The aim is a mean nearest-neighbour distance of 2.312 Å for ZnPbCl6 (single layer), within 0.010 Å, and the setting to vary is the share of Pb replaced by Si. Each run is an LDA calculation in SIESTA. I can only run the calculation at 0, 33.3, 66.7 and 100 %, so I will restrict the search to these settings.

Starting at 33.3 %, I find 2.383 Å. Too high, then. I do not yet know which way to move, so I try 100 %, which gives 2.252 Å.

If the value changed linearly, the target would be reached at about 69 %. The closest available setting is 66.7 %. It gives 2.317 Å. That meets the target 2.312 Å within the tolerance, and I stop.